# Finding the biaxial strain in the (0001) plane that gives Al2AsP (R3m) the wanted volume per atom

The target is a volume per atom of 21.13 Å³ for Al2AsP (R3m), within 0.05 Å³, and the setting to be found is the biaxial strain in the (0001) plane. All runs use r2SCAN+D3(BJ) in GPAW 26.7.0. The available settings are limited to -1, 0, +1 and +2 %, and no runs are possible between or beyond them.

The search begins at 0 %. The result is 21.45 Å³. With the result too high, the choice of the next setting follows from the fact that stretching a crystal usually gives it more volume. Running -1 % gives 21.13 Å³. This is within the tolerance, so the search ends here after two runs.